**Tuning the mean nearest-neighbour distance of HfTiSi2 (P2_1/m) by biaxial strain in the (100) plane**

For HfTiSi2 (P2_1/m), the biaxial strain in the (100) plane giving a mean nearest-neighbour distance of 2.548 Å, within 0.001 Å, is located through PBE calculations in VASP. Runs are possible only at 0, +1, +2 and +3 %.

Starting at 0 % gives 2.537 Å.

Stretching a crystal usually moves its atoms apart. As the value is too low, +1 % is the next setting to try. It gives 2.548 Å. This is close enough to 2.548 Å. The search is complete.